**How the share of As replaced by Sb sets the density of AlAs (zinc blende)**

For AlAs (zinc blende), we look for the share of As replaced by Sb that brings the density to 4.04 g/cm³, allowing a tolerance of 0.02 g/cm³. Each run is a PBE+D3(BJ) calculation in SIESTA. For this question, results are available only for 0, 25, 50, 75 and 100 %.

We start with 0 % and obtain 3.66 g/cm³.

Since the first run sat at an extreme setting and gave too low a value, only one direction is left to search. The next run used 25 %. It gave 3.83 g/cm³.

Fitting a straight line to the last two points, we expect the target at roughly 56 %. The closest available choice, 50 %, yields 3.97 g/cm³.

The direction was right, but the target is not yet reached. Going on to 75 %, we obtain 4.09 g/cm³.

At this point the search stops. The results for 50 % and 75 %, two adjacent settings, enclose the target of 4.04 g/cm³, but neither is within the tolerance, and no setting lies between them. Of the two, 75 % comes closest with 4.09 g/cm³. Interpolating linearly, one would expect the target near 65 %.